Setting the strain along [11-20] under uniaxial stress for a given volume per atom of WMoSe2S2 (P3m1)

For WMoSe2S2 (P3m1), the strain along [11-20] under uniaxial stress is to be found at which the volume per atom comes to 18.36 Å³, with a tolerance of 0.02 Å³. The runs are done with PBE+D3(BJ) in VASP 6.6.1. The runs are restricted to -1, 0, +1 and +2 %.

First, 0 % is tried. This gives 18.49 Å³. It is known that stretching a crystal usually gives it more volume. With the current value too high, the search was therefore moved to -1 %, which gave 18.37 Å³. This result is accepted, as it falls within the tolerance of the target. The search required two runs.